Finding the strain along the line at right angles to a shortest lattice vector under uniaxial stress that gives CdNi2Br6 (single layer) a target mean nearest-neighbour distance

Problem: find the strain along the line at right angles to a shortest lattice vector under uniaxial stress for which the mean nearest-neighbour distance of CdNi2Br6 (single layer) is 2.5430 Å, within 0.0010 Å. Method: calculations with PBEsol, carried out in VASP 6.6.1. Keep in mind that the crystal can be computed at -2, -1, 0, +1 and +2 % only.

A first run is made at 0 %, and it gives 2.5318 Å.
It is known that stretching a crystal usually moves its atoms apart. Since the value so far is too low, this points the search toward +2 %, and that setting gives 2.5431 Å.
This is within the tolerance of the target, so the search ends here.
The exact value of 2.5430 Å would lie at about +1.98 %, by interpolation between the runs.